## Screening crystals of two elements for a target Debye temperature

This section searches 16 crystals of two elements for a Debye temperature of 491 K, with a tolerance of 20 K. The Debye temperature is calculated for each candidate in turn, with PET-OMat-S in UPET 0.3.1.

For each candidate, the mean atomic mass is already known:

```
candidate	structure	mean atomic mass (u)
TlBr	rock salt	142.1
FeAs4	C2/c	71.1
Ni2Pd	I4/mmm	74.6
La4Se3	R-3m	113.2
Pd5Pt3	I4/mmm	139.7
CoCu	P4/mmm	61.2
ZrO2	I4/m	41.1
CaSi6	Cmcm	29.8
CdSb2	Pna2_1	118.6
Cr7W	P2/m	68.5
Ta3Fe	Fm-3m	149.7
CdSe	rock salt	95.7
PtSn2	fluorite	144.2
Ni7Si4	P-6m2	47.6
ZrB	rock salt	51.0
CoCu2	CdI2 type	62.0
```

Among crystals of two elements, a higher mean atomic mass has mostly gone with a lower Debye temperature in earlier results, and the search uses this as a guide.

The search starts with Ni7Si4, whose Debye temperature comes out as 437 K.

The result is below the target. The next candidate, CaSi6, has a lower mean atomic mass of 29.8 u and gives 490 K.

This crystal is the one that was looked for, so the search ends after two runs.